### Tuning the mean nearest-neighbour distance of NbWSe4 (P-3m1) by biaxial strain in the (0001) plane

The aim here is a mean nearest-neighbour distance of 2.576 Å for NbWSe4 (P-3m1), accurate to 0.001 Å, and the setting to vary is the biaxial strain in the (0001) plane. All runs use rev-vdW-DF2 in VASP. It is worth stating the constraint explicitly: the only settings available for runs are -2.4, -1.6, -0.8 and 0 %.

At -2.4 %, the starting point, the result is 2.561 Å.

The value so far is too low. Since stretching a crystal usually moves its atoms apart, the next setting should lie on the side this indicates, and so we take -0.8 %, which gives 2.571 Å.

A linear estimate from the last two runs puts the target at roughly 0.00 %. The nearest setting is 0 %, which gives 2.576 Å.

This result is within the tolerance, so the search is finished.